# The band gap of crystals of space group Cm and the search for a target value

To find the crystal among 14 crystals of space group Cm whose band gap is 2.40 eV, within 0.09 eV, the candidates were calculated one by one with VASP 6.6.1 at the PBEsol level.

The mean nearest-neighbour distance of each candidate is already known from earlier calculations and is listed in the table below.

```
candidate    mean nearest-neighbour distance (Å)
AlIn5As6                                   2.561
LaTi2SbO6                                  1.997
Ti2SnPb3O9                                 2.028
Ge7Sn5                                     2.570
AlGa9In2N12                                1.946
YScIn2N4                                   2.283
ScGa2B3N6                                  1.665
B6AsP5                                     1.961
HfTiSi3Ge                                  2.538
CdHgSn2Te4                                 2.837
TaW2Mo2                                    2.729
Al3B3PN5                                   1.635
Hg5Se2S3                                   2.568
Zn4Se3S                                    2.383
```

Earlier results for crystals of space group Cm show that those with a larger mean nearest-neighbour distance mostly have a smaller band gap, and this trend was used to guide the choice of candidates.

I started with YScIn2N4, and its band gap comes out as 1.20 eV. This is too low, so the next candidate should have a smaller mean nearest-neighbour distance: ScGa2B3N6, with a mean nearest-neighbour distance of 1.665 Å, which gives 2.43 eV. That is within the tolerance, which identifies this crystal as the one being searched for.